This part of the data set records a search for the strain along [001] under uniaxial stress that brings the volume per atom of TaCo3 (Cu3Au type) to 11.98 Å³, to within 0.01 Å³, using calculations with PET-OMat-S in UPET. Because runs are possible only at -1, 0, +1 and +2 %, any setting outside this list lies beyond what the data set can address.

Starting at 0 %, the value obtained is 12.01 Å³. The value so far was too high, and since stretching a crystal usually gives it more volume, the search moved to -1 %, which gave 11.98 Å³. This meets the target of 11.98 Å³ within the tolerance, and the search stopped after two runs in total.